# A target mean nearest-neighbour distance among crystals that contain gallium

Which of 12 crystals that contain gallium has a mean nearest-neighbour distance of 1.925 Å, within 0.030 Å? We calculated the mean nearest-neighbour distance for one candidate at a time with MACE-MPA-0 in MACE 0.3.16. Each candidate's mean atomic mass, already known, is given below.

```
candidate      structure  mean atomic mass (u)
GaCuTe2             R-3m                  97.1
AgGaS2              P3m1                  60.4
Al2GaN3             Pmmn                  27.6
AlGa2P3             Imm2                  43.2
GaIn5AsN5             Cm                  65.7
Al4GaSb2As3          R3m                  64.6
AlGaIn2Se6            Cm                  80.0
BaLiGaP2           I-4m2                  55.2
Ga2Cd3Pt3           Pmm2                 132.7
Al2Ga3InAs3N3       P31m                  53.7
Al2GaN3           Cmc2_1                  27.6
GaIn2Cu3O6         P-3m1                  48.8
```

For crystals that contain gallium, earlier results show that a higher mean atomic mass mostly goes with a larger mean nearest-neighbour distance. The choice of candidate follows this.

Starting with AlGaIn2Se6, we obtain 2.557 Å. Too high. A lower mean atomic mass should help, so Al2GaN3 (Cmc2_1) (27.6 u) comes next, giving 1.912 Å. This meets the target of 1.925 Å, so it is the crystal in question.